At what pressure does the density of BiFeO3 (R3c) reach 9.08 g/cm³, within 0.03 g/cm³? Calculations with PBEsol in the unnamed code answer this. Only 0, 2.5, 5, 7.5 and 10 GPa are open to calculation.

At 0 GPa, the result is 8.58 g/cm³. The value so far is too low. Since pressure raises the density, the next setting is 2.5 GPa. It gives 8.77 g/cm³. A linear estimate from the last two points gives about 6.6 GPa. We run the closest available setting, 7.5 GPa, and get 9.10 g/cm³. That is within the tolerance, so no further run is needed. Total: three runs.